The question is which of 9 crystals of space group Cm comes within 1 GPa of a shear modulus of 24 GPa. Calculations with MACE-MPA-0 in MACE 0.3.16 check one candidate at a time.

The table lists the volume per atom of every candidate, taken from earlier calculations.

```json
[
  {"candidate": "GaIn5As3N3", "volume per atom (Å³)": 21.041},
  {"candidate": "Si11Ge3C2", "volume per atom (Å³)": 18.034},
  {"candidate": "Al3Ga3PN5", "volume per atom (Å³)": 12.652},
  {"candidate": "ZnSiO3", "volume per atom (Å³)": 10.462},
  {"candidate": "Al2SbAs", "volume per atom (Å³)": 26.307},
  {"candidate": "Ga2Cd3SnO8", "volume per atom (Å³)": 13.365},
  {"candidate": "GaInBiAs", "volume per atom (Å³)": 31.336},
  {"candidate": "YAl3PN3", "volume per atom (Å³)": 14.103},
  {"candidate": "Mg3Zn3Al3GaO12", "volume per atom (Å³)": 11.025}
]
```

The choice follows a trend seen in earlier results for crystals of space group Cm. Those with a larger volume per atom mostly have a lower shear modulus.

The candidate Ga2Cd3SnO8 goes first and gives 36 GPa. Since the value is too high, we choose Si11Ge3C2, whose volume per atom is larger at 18.034 Å³. Its result is 39 GPa. The result for Si11Ge3C2 breaks the expected trend and moves away from the target, so more than the volume per atom counts. Since the value is too high, we choose GaIn5As3N3, whose volume per atom is larger at 21.041 Å³. Its result is 24 GPa. That is within the tolerance, so this crystal is the one sought. The search stops here.